## Finding the biaxial strain in the (001) plane that gives Al3Ga3P2N4 (Cm) a chosen volume per atom

Which biaxial strain in the (001) plane gives Al3Ga3P2N4 (Cm) a volume per atom of 13.27 Å³, within 0.03 Å³? Runs with PBEsol in VASP 6.6.1 settle it. The available settings are -3.6, -2.4, -1.2 and 0 %, and no others can be run.

The first run, at 0 %, gives 13.45 Å³.

So far the result is too high. Because stretching a crystal usually gives it more volume, the search moves to -1.2 %, which gives 13.27 Å³.

That result is close enough to 13.27 Å³. The search stops after two runs.